### LiAl (Fd-3m): finding the biaxial strain in the (111) plane that gives the wanted volume per atom

The task: find the biaxial strain in the (111) plane at which LiAl (Fd-3m) has a volume per atom of 16.10 Å³, within 0.06 Å³. We use PBE in GPAW 26.7.0 for each run. Pick from -2, -1, 0, +1 and +2 %. Those are the only settings we can run.

The first try is at −2 %, and it gives 15.56 Å³.

The last value was too low. Since stretching a crystal usually gives it more volume, the right move is toward −1 %. The result there is 15.84 Å³.

A straight line through the last two runs reaches the target at about −0.1 %. The nearest available setting is 0 %. It gives 16.13 Å³.

That falls within the tolerance. We are done after three runs.